NiRu (R-3m) and the biaxial strain in the (0001) plane needed for a target volume per atom

We look for the biaxial strain in the (0001) plane that brings the volume per atom of NiRu (R-3m) to 12.86 Å³, within 0.03 Å³, using r2SCAN calculations in VASP 6.6.1. We can compute the crystal only at 0, +1.2, +2.4 and +3.6 %.

Starting at 0 %, we get 12.25 Å³. So far the result is too low, and physics points the way: stretching a crystal usually gives it more volume. The search therefore tries +1.2 % and obtains 12.46 Å³. Fitting a straight line to the last two runs, we expect the target at about +3.5 %. The run at +3.6 %, the nearest setting, returns 12.88 Å³. The value falls inside the tolerance around the target, which ends the search after three runs.